Which biaxial strain in the (0001) plane gives Al2O3 (R-3c) a volume per atom of 8.495 Å³ within 0.030 Å³? Runs with PBE in VASP 6.6.1 answer this. Runs are possible only at -2, -1, 0, +1 and +2 %.

Starting at +1 %, the result is 8.889 Å³. As stretching a crystal usually gives it more volume, a value that is too high points to -1 %. That run gives 8.621 Å³. The last two runs, joined by a straight line, put the target near -1.9 %. At -2 %, the closest setting available: 8.489 Å³. That matches 8.495 Å³ within tolerance, and the search stops here, after three runs.